**Reaching a chosen mean nearest-neighbour distance in Si4Ge3Sn (P3m1) by adjusting share of Ge replaced by C**

Our aim is to tune the share of Ge replaced by C until the mean nearest-neighbour distance of Si4Ge3Sn (P3m1) equals 2.42 Å within 0.02 Å, with every step computed using PET-MAD-S 1.6 in UPET 0.3.1. A run is possible at each of 0, 33.3, 66.7 and 100 %, and these are the only settings we can use.

We begin at 100 %, where the calculation yields 1.95 Å. The first run already used a setting at one end of the available range, and its value came out too low. Only settings on one side of it are therefore left to try, so the search moves on to 66.7 %, which gives 2.06 Å. The direction was correct but the step not large enough, so we continue to 0 %, which gives 2.42 Å. That is within the tolerance around the target of 2.42 Å, which brings the search to an end.